# Search among tungsten-doped crystals that contain silicon for a specified change in volume per atom

From a set of 11 tungsten-doped crystals that contain silicon, a crystal with a change in volume per atom of -1.099 % (tolerance 0.200 %) is sought. The calculations are carried out with MACE-MPA-0 in MACE, for one candidate at a time. The following table lists the distance to the site's neighbours of the candidates, taken from previous calculations.

```
candidate  crystal structure                     defect  mean distance to neighbours (Å)
TiSi2                   Cmcm  W-doped, cell of 30 atoms                            2.657
SiN2                    Pa-3  W-doped, cell of 48 atoms                            2.046
Ti2MoSi2              P4/mbm  W-doped, cell of 30 atoms                            2.572
ZrSiO4              I4_1/amd  W-doped, cell of 48 atoms                            2.163
HfTiSi4                 F222  W-doped, cell of 36 atoms                            2.684
Ti3TaSi4                Pmmm  W-doped, cell of 32 atoms                            2.758
CdSiP2                 I-42d  W-doped, cell of 32 atoms                            2.368
SiC              zinc blende  W-doped, cell of 54 atoms                            2.016
ZrCo2Si2              I4/mmm  W-doped, cell of 25 atoms                            2.939
Si2N2O                Cmc2_1  W-doped, cell of 60 atoms                            1.934
BaSi2                   Pnma  W-doped, cell of 24 atoms                            2.598
```

In earlier results for tungsten-doped crystals that contain silicon, those with a larger distance to the site's neighbours have, for the most part, a smaller change in volume per atom. The selection of candidates takes this into account. The search begins with W-doped ZrCo2Si2, for which the calculated change in volume per atom is -2.748 %. This lies below the target. With its smaller distance to the site's neighbours of 2.598 Å, W-doped BaSi2 is calculated next and gives -0.474 %. A linear estimate from the two most recent results places the target near a distance to the site's neighbours of 2.692 Å. The closest remaining candidate is W-doped HfTiSi4 (2.684 Å), which yields -1.600 %. Linear estimation from the two latest results points to a distance to the site's neighbours near 2.646 Å. The remaining candidate closest to this is W-doped TiSi2 (2.657 Å), for which the result is -0.959 %. The deviation from the target is within the tolerance, which identifies this crystal as the one sought.